In this example we search 10 crystals of space group Pmm2 for a formation energy of -0.4712 eV/atom, allowing 0.1000 eV/atom, and we calculate the formation energy of one candidate at a time with PBEsol in Quantum ESPRESSO 7.5. Before starting, we list the mean nearest-neighbour distance of each candidate, which is known from earlier calculations.

```
candidate,mean nearest-neighbour distance (Å)
TiNb4VN6,2.13
Al2Ga4AsP5,2.37
TaWMo2As4,2.55
KLiTa2O6,2.03
HfMoN2,2.20
Zn6Te2SeS3,2.41
Ca2Zn2SO3,2.20
Hf3Zn,2.97
CuAuICl,2.46
BaTi2PbO6,2.03
```

Among crystals of space group Pmm2, a larger mean nearest-neighbour distance has mostly gone together with a higher formation energy in earlier results. We use this trend to decide which candidate to try next.

We start with CuAuICl, whose formation energy comes out as -0.1144 eV/atom.

As the last result is too high, we pick Al2Ga4AsP5, whose mean nearest-neighbour distance of 2.37 Å is smaller, and find -0.4377 eV/atom.

That falls within the tolerance, so the search ends here with this crystal after two runs.